Determination of the biaxial strain in the (0001) plane at which CrFeO3 (R-3) attains a specified strain normal to the plane

This entry documents a search for the biaxial strain in the (0001) plane at which CrFeO3 (R-3) attains a strain normal to the plane of 2.07 % (tolerance 0.20 %), using PBE in the unnamed code. Results exist for the settings -2, -1, +1 and +2 % only. Intermediate settings were not computed.

At +1 %, the initial calculation yields -0.99 %. As a crystal that is stretched in a plane usually gets thinner across it, and the value obtained so far was too low, the search continued with -1 %. The result was 1.01 %. A straight line through the last two runs reaches the target at about -2.1 %. The nearest available setting is -2 %, which gives 2.06 %. The result is close enough to 2.07 %, so no further runs are needed. The search took three runs.

For reference, every run described above is collected in the table below, in chronological order.

\begin{tabular}{lr}
\hline
strain (\%) & normal strain (\%) \\
\hline
1 & -0.99 \\
-1 & 1.01 \\
-2 & 2.06 \\
\hline
\end{tabular}